### Locating a given volume per atom among crystals of space group Pm

This entry documents a search among 9 crystals of space group Pm for a volume per atom of 11.571 Å³ (tolerance 0.500 Å³), evaluating candidates individually with MACE-MPA-0 in MACE 0.3.16.

The mean atomic mass of each candidate is already known and is listed below.

```
candidate    mean atomic mass (u)
Ga6SbAs2P3                  65.24
Zr4HfVN6                    56.53
Ta4NbW3C4                  118.02
PdPtIr2Si4                  99.78
Cd4Te2SeS                  101.98
Cd2Sn2SeS3                  79.67
AlGa7Sb2As6                 75.51
Ni2PtRuSi4                  65.73
HfSiSn2O8                   47.67
```

Earlier results for crystals of space group Pm show that those with a higher mean atomic mass mostly have a larger volume per atom. This guides the choice of the next candidate. The search starts with Ni2PtRuSi4, which gives 13.439 Å³. To bring the result down, a crystal with a lower mean atomic mass is chosen, namely Zr4HfVN6 at 56.53 u, and it yields 11.646 Å³. This value lies within the tolerance, which identifies the crystal sought. The search stops after two runs.